### Screening crystals of space group P4/mmm for a given maximum zone-centre phonon frequency without LO shift

The aim of this search is a maximum zone-centre phonon frequency without LO shift of 510 cm⁻¹ within 20 cm⁻¹ among 15 crystals of space group P4/mmm. The maximum zone-centre phonon frequency without LO shift of each candidate was calculated individually with SevenNet-l3i5 in SevenNet 0.13.0. For reference, the candidates and their volume per atom, known from earlier calculations, are:

| candidate | volume per atom (Å³) |
|---|---|
| HfTiCN | 11.236 |
| NaLaRu2O6 | 12.429 |
| Al5Cu3Ru2 | 13.384 |
| RbLaSn2O6 | 14.030 |
| LaSiB12 | 10.287 |
| Al4CuAg | 17.894 |
| NaZr2BiO6 | 14.339 |
| Ba3ZrNb2O9 | 14.704 |
| HfFe2W | 14.616 |
| ZrCrN2 | 10.942 |
| NbGaPb2O6 | 13.176 |
| Ta2NbRu3 | 16.149 |
| Rb2CdPbCl6 | 33.551 |
| SrTi2SnO6 | 12.326 |
| Fe2Ni5Pt | 11.760 |

Among crystals of space group P4/mmm, a larger volume per atom has mostly gone with a lower maximum zone-centre phonon frequency without LO shift in earlier results, and I chose candidates accordingly. The first candidate is Ta2NbRu3, whose maximum zone-centre phonon frequency without LO shift comes out as 148 cm⁻¹. Since the result falls short of the target, the next candidate has a smaller volume per atom. I took LaSiB12 (10.287 Å³) and obtained 1236 cm⁻¹. Drawing a straight line through the two most recent results gives a volume per atom of roughly 14.199 Å³. I therefore calculated NaZr2BiO6 (14.339 Å³), the nearest candidate left, and obtained 747 cm⁻¹. Because this is too high, I picked Ba3ZrNb2O9 next, with a larger volume per atom (14.704 Å³). The calculation yields 519 cm⁻¹. The search therefore ends here, with this crystal as the one sought.